This section determines, by calculation with PBE0@PBE in GPAW, the strain along [1-100] under uniaxial stress that gives Ga3InTe4 (P3m1) a minimum direct gap of 1.64 eV to within 0.01 eV. Before these calculations, the structures were relaxed with PBE+D3(BJ). At settings other than -2, -1, 0 and +1 %, no runs could be done.

The search begins at 0 %, where the result is 1.47 eV. The value lies below the target. To establish the direction of change, a further run is made at -1 %, which yields 1.56 eV. By a linear estimate based on the last two runs, the target lies at about -1.9 %. The next run is therefore at -2 %, with the result 1.64 eV. This lies within the tolerance, and the search ends after three runs.